Target: a lattice parameter c of 12.08 Å ± 0.01 Å for La2SnS2N2 (P-6m2). The setting varied is pressure, and each run is an r2SCAN calculation in VASP. The available settings are limited to 0, 1, 2 and 3 GPa.

Starting at 3 GPa, the value obtained is 11.97 Å. It is known that pressure usually shortens the lattice parameters. As the value at this point was too low, 1 GPa was chosen next and returned 12.04 Å. The last two runs, joined by a straight line, point to about −0.1 GPa. Taking the nearest available setting, 0 GPa, gives 12.08 Å. As this is close enough to the target of 12.08 Å, no further runs were needed.